# A search of crystals of four elements for a target band gap

This section shows how to search a set of 9 crystals of four elements for a band gap of 1.080 eV, within 0.080 eV. The band gap of each candidate is calculated in turn with r2SCAN+D3(BJ) in the unnamed code.

For each candidate, the formation energy is known from earlier calculations and is shown below.

| candidate | structure | formation energy (eV/atom) |
|---|---|---|
| Zr2Sn2SeS7 | P3m1 | -1.2164 |
| Ti2Sn2SeS7 | P3m1 | -1.0304 |
| Al3BSb2N2 | Pm | -0.3403 |
| ZnBeTeSe | Ima2 | -0.6244 |
| Ga3BSb2N2 | Pm | -0.1434 |
| Hf2Sn2SeS7 | P3m1 | -1.2192 |
| In3BSb2N2 | Pm | -0.0514 |
| Li3AlGa2O6 | Cm | -2.2695 |
| ZnBeTeSe | I-4m2 | -0.6203 |

It helps to know a trend seen in earlier results for crystals of four elements: a higher formation energy usually comes with a smaller band gap. We rely on this trend when picking candidates.

1. Our starting candidate is Li3AlGa2O6, whose band gap is found to be 1.815 eV.
2. The result lies above the target. We therefore turn to Hf2Sn2SeS7, which has a higher formation energy of -1.2192 eV/atom, and obtain 1.049 eV.

This crystal therefore meets the target of 1.080 eV, and the search is complete. It took two runs.